Search for the biaxial strain in the (001) plane that gives LuYSi2O7 (C2) a target density

At which biaxial strain in the (001) plane does LuYSi2O7 (C2) have a density of 4.89 g/cm³? A deviation of up to 0.01 g/cm³ is accepted. The search uses PBE calculations run in VASP. Runs are possible only at the following settings: -1.6, -0.8, 0, +0.8 and +1.6 %.

Run 1: +0.8 %. Result: 4.93 g/cm³. The current value is too high. It is known that stretching a crystal usually lowers its density. The next setting is chosen on that basis. The run uses +1.6 %. It gives 4.90 g/cm³. The tolerance is met. The search concludes with two runs in total.